## A search through crystals that contain zirconium for a wanted density of states near the Fermi level

To find the crystal among 14 crystals that contain zirconium whose density of states near the Fermi level is 0.31 states/eV per atom, within 0.02 states/eV per atom, the candidates were calculated one by one with SIESTA at the PBEsol level.

The following table summarises the mean nearest-neighbour distance of each candidate as known from earlier calculations.

| candidate | structure | mean nearest-neighbour distance (Å) |
|---|---|---|
| Zr4HfC2O3 | R-3m | 2.26 |
| K2ZrMoO6 | P4/mmm | 2.14 |
| ZrAl3 | Cu3Au type | 2.88 |
| BaZrAl8 | C2/m | 2.70 |
| ZrTiSi | P4/nmm | 2.69 |
| ZrCo2Si6 | P-3m1 | 2.33 |
| Zr2HfCN2 | Immm | 2.27 |
| ZrGe | rock salt | 2.72 |
| Zr2Pd | I4/mmm | 2.87 |
| Zr4HfC2N3 | R-3m | 2.28 |
| Ba2ZrTaO6 | P4/mmm | 2.22 |
| ZrHfN2 | R-3m | 2.25 |
| ZrHfNi4Si4 | Cmmm | 2.37 |
| Zr3NbN4 | Cmmm | 2.25 |

Previous results for crystals that contain zirconium reveal a tendency for a larger mean nearest-neighbour distance to accompany a higher density of states near the Fermi level, and the candidates were chosen with this in mind.

Starting with BaZrAl8, the density of states near the Fermi level comes out as 0.40 states/eV per atom. The result is too high, which points to a smaller mean nearest-neighbour distance. The next candidate is therefore ZrTiSi, with a mean nearest-neighbour distance of 2.69 Å, and it gives 0.85 states/eV per atom. Against the rule of thumb, ZrTiSi moved the result further from the target, which shows that the mean nearest-neighbour distance alone does not decide the outcome, and the search goes on. Because the last result is too high, K2ZrMoO6 was taken next, as its mean nearest-neighbour distance of 2.14 Å is smaller, and the calculation gives 0.11 states/eV per atom. The last two results give a straight line that reaches the target at a mean nearest-neighbour distance of roughly 2.29 Å, and Zr4HfC2N3, whose mean nearest-neighbour distance of 2.28 Å is nearest among those left, gives 0.24 states/eV per atom. Drawing a straight line through the last two results, the target would be reached at a mean nearest-neighbour distance of about 2.36 Å, so the nearest remaining candidate, ZrHfNi4Si4 (2.37 Å), was calculated next and gives 0.55 states/eV per atom. Since the result is too high, I chose a crystal with a smaller mean nearest-neighbour distance next, namely ZrCo2Si6 (2.33 Å), and it gives 0.31 states/eV per atom. This is close enough to the target of 0.31 states/eV per atom, so this crystal is the one that was sought, found after six runs.